The question here is which of 12 crystals of space group P4mm has a density of 13.421 g/cm³, within 0.300 g/cm³. We calculate the density one candidate at a time, with optB88-vdW in CP2K 2026.2.

To guide the choice, here is the known mean atomic mass of each candidate.

| candidate | mean atomic mass (u) |
|---|---|
| TaCo3Ru3W | 105.6 |
| ZnGeSn2O4 | 54.9 |
| YNbCu2Si4 | 52.7 |
| CaSnO2 | 47.7 |
| YVCu2Si4 | 47.4 |
| TiAlIrRu | 92.0 |
| Ca2CdSnF8 | 38.6 |
| IrRuSiGe | 98.5 |
| Cd4TeSe2S | 95.9 |
| ScInPI | 79.4 |
| Ca2SnPbF8 | 46.5 |
| Ca2CdSnCl8 | 49.6 |

Previous results for crystals of space group P4mm show density mostly increasing with mean atomic mass, so the candidates are chosen with that in mind.

We start with Ca2SnPbF8, which gives 4.822 g/cm³. Too low, so we pick a candidate with a higher mean atomic mass. TaCo3Ru3W has 105.6 u and gives 13.277 g/cm³. Since the value is within the tolerance, this is the crystal the search was meant to find.